### Which pressure gives Li2NbAgO4 (P-6m2) the density we want

I ran PBE in SIESTA to find the pressure at which Li2NbAgO4 (P-6m2) reaches a density of 4.72 g/cm³. The tolerance was 0.04 g/cm³. Any run would have to use one of 0, 4, 8 and 12 GPa.

At 0 GPa, the first result is 4.33 g/cm³.

The current value is too low. The relevant fact here is that pressure raises the density. Following it, the next setting is 8 GPa. That run gives 4.81 g/cm³.

The target is bracketed by 0 GPa and 8 GPa. A run at 4 GPa, between the two, gives 4.61 g/cm³.

The search ends without a match. The results for 4 GPa and 8 GPa bracket 4.72 g/cm³, and there is no setting between these two. Still, neither is close enough. I would report 8 GPa, which gives 4.81 g/cm³ and is the closer of the two. A linear estimate puts the crossing at about 6.2 GPa.